I look for a maximum zone-centre phonon frequency without LO shift of 703.96 cm⁻¹, within 20.00 cm⁻¹, among 10 crystals of three elements. The calculations are done with PBEsol in VASP, one crystal at a time. Here is the mean nearest-neighbour distance of each candidate, as found in earlier calculations.

```
candidate  structure  mean nearest-neighbour distance (Å)
Si3SnO8         C2/m                                1.808
Ga2InN3       I4/mmm                                2.080
Ta3GaRu2      P4/mmm                                2.730
AlIn2N3       Cmc2_1                                1.981
AlGaSe3       Pmn2_1                                2.372
Ga2InP3         P3m1                                2.380
Hg5Se2S3       I-4m2                                2.586
HfRuSi          Pnma                                2.539
LiAlO2      P4_12_12                                1.807
K4HgAs2         R-3m                                2.980
```

Within crystals of three elements, earlier results point to a trend: the mean nearest-neighbour distance and the maximum zone-centre phonon frequency without LO shift mostly move in opposite directions. I choose the next candidate with this in mind.

1. Starting with Hg5Se2S3, I get 260.73 cm⁻¹.
2. Since the value lies below the target, I choose a crystal with a smaller mean nearest-neighbour distance. This is Si3SnO8 (1.808 Å), which gives 869.68 cm⁻¹.
3. A straight line through the last two results puts the target at a mean nearest-neighbour distance of about 2.020 Å. Of the crystals left, AlIn2N3 comes nearest, at 1.981 Å, and it gives 683.05 cm⁻¹.

So the search finds nothing. My results, read together with the rule behind the search, put the wanted mean nearest-neighbour distance between 1.808 Å and 1.981 Å, yet I have no untried candidate in that range. For reference, the closest value was the one for AlIn2N3, 683.05 cm⁻¹.